At which share of Sb replaced by As does the lattice parameter a of BaMg2Sb2 (P-3m1) reach 7.813 Å, within 0.030 Å? Calculations with PBEsol in VASP answer this. The settings available for runs are 0, 25, 50, 75 and 100 %, and no others.

The first run, at 50 %, gives 8.000 Å. This lies above the target. A second run at 100 % should show which way to go. It yields 7.730 Å.

A linear estimate from the last two runs points to about 85 %. We run at 75 %, the closest setting available. The result is 7.863 Å. Neither 75 % nor 100 % gives a result within the tolerance. Their results lie on either side of 7.813 Å. Of the two, 75 % comes closer, with 7.863 Å. A straight line through both results meets the target at about 84 %.